Among 12 crystals that contain titanium, we look for a density of 7.7 g/cm³, within 0.2 g/cm³. Calculations with SevenNet-0+D3(BJ) in SevenNet handle one candidate at a time. We already know the mean atomic mass of all candidates. Here it is:

```
candidate    structure  mean atomic mass (u)
TiAl2PbO6       P4/mmm                  40.5
HfTiSiSnO8       I-4m2                  41.8
ZrHfTi2O8        I-4m2                  41.1
Sc2TiSiO7           Cm                  25.3
ZrTi2Pb3O9        Pmm2                  63.5
TiPbO4            Cmmm                  53.2
ZrTi2Pb3O9        Cmmm                  63.5
TiGeO4          P6_3mc                  30.7
BaTiO3            Amm2                  46.6
Ti2Si3SnO12         P1                  27.3
ZrTiO4            P2/c                  33.8
TiSn3Se4S4        P3m1                  70.7
```

The choice of candidates draws on a trend seen in crystals that contain titanium. There, a higher mean atomic mass mostly goes with a higher density.

We start with ZrHfTi2O8. The calculation gives 5.5 g/cm³.

That is too low, so the next candidate should have a higher mean atomic mass. The choice is ZrTi2Pb3O9 (Pmm2), whose mean atomic mass is 63.5 u. It gives 7.7 g/cm³.

It lies within the tolerance, so this is the crystal that was sought. The search took two runs.